## Finding the strain along [001] under uniaxial stress that gives Ba3Ti2SnO9 (P4/mmm) a chosen volume per atom

Let us ask at what strain along [001] under uniaxial stress the volume per atom of Ba3Ti2SnO9 (P4/mmm) equals 13.75 Å³, allowing a tolerance of 0.01 Å³. The answer comes from calculations with PBE, made in VASP. We are restricted to the settings -1.6, -0.8, 0, +0.8 and +1.6 %, since these are the only ones for which calculations can be run.

The first run, at 0 %, gives 13.65 Å³.
The value so far is too low. Since stretching a crystal usually gives it more volume, the next setting lies on the side that corrects this, and it is +0.8 %. It gives 13.70 Å³.
By a linear estimate from the two latest runs the target lies at about +1.60 %, so the next run is made at +1.6 %, the nearest setting available. It gives 13.75 Å³.
With this result inside the tolerance, the search is complete. It took three runs.